### Which of the films that contain nitrogen meets a target minimum direct gap

Calculations with PBEsol in the unnamed plane-wave code search 9 films that contain nitrogen for a minimum direct gap of 0.51 eV, within 0.04 eV, one candidate at a time.

The table below collects the mean nearest-neighbour distance of every candidate, taken from earlier calculations.

```
candidate	crystal structure	film	mean nearest-neighbour distance (Å)
AlGa3P2N2(010)	Cm	8.8 Å	2.0074
In6PN5(10-10)	P31m	10.9 Å	2.1477
GaInN2(010)	Cm	8.4 Å	1.9608
Y2ScInN4(010)	C2/m	5.0 Å	2.1747
InBSbN(11-20)	R3m	3.6 Å	1.7820
ScAl2InN4(11-20)	P3m1	8.3 Å	1.9309
YSc2InN4(100)	I-4m2	4.6 Å	2.1660
In2AsN(11-20)	P3m1	7.7 Å	2.2341
Si3N4(0001)	P6_3/m	7.3 Å	1.6798
```

The search draws on a trend among films that contain nitrogen: in earlier results, those with a larger mean nearest-neighbour distance mostly show a smaller minimum direct gap.

1. We begin with InBSbN(11-20) and obtain 1.35 eV.
2. Too high, so we pick a crystal with a larger mean nearest-neighbour distance. The choice is AlGa3P2N2(010), at 2.0074 Å, which gives 1.52 eV.
3. Against expectation, AlGa3P2N2(010) lands further from the target. The mean nearest-neighbour distance alone does not govern the result, so we keep searching. Since the value is too high, the search moves to In2AsN(11-20), whose mean nearest-neighbour distance is larger at 2.2341 Å. Its result is 0.48 eV.

This crystal is the one the search looks for, so the search ends.